Selection from crystals that contain zinc by elastic constant C12

One candidate at a time, the elastic constant C12 of 10 crystals that contain zinc is calculated with Stillinger-Weber in LAMMPS 22 Jul 2025 until one comes to 73.03 GPa, within 0.70 GPa. From earlier calculations, the mean nearest-neighbour distance values are as follows.

| candidate | structure | mean nearest-neighbour distance (Å) |
|---|---|---|
| Zn4Te3Se | R3m | 2.5676 |
| ZnTe | R3m | 2.6414 |
| Zn2Cd4Se3S3 | P3m1 | 2.4845 |
| ZnCd2Te2Se | I-4m2 | 2.6465 |
| ZnHg4Te4Se | R3m | 2.6985 |
| Zn4Te3Se | I-42m | 2.5385 |
| ZnCd2Te3 | P3m1 | 2.7157 |
| Zn3HgTe3Se | R3m | 2.6134 |
| Zn3Hg3TeSe3S2 | P31m | 2.4724 |
| Zn3Hg3TeS5 | P3m1 | 2.4197 |

Trend from earlier results, limited to crystals that contain zinc: larger mean nearest-neighbour distance, mostly lower elastic constant C12. Candidates are picked accordingly. The search starts with ZnHg4Te4Se, which gives 36.52 GPa. This is too low, so the next candidate has a smaller mean nearest-neighbour distance: Zn3Hg3TeS5, with 2.4197 Å. It gives 72.64 GPa. It matches the target of 73.03 GPa. Search complete after two runs.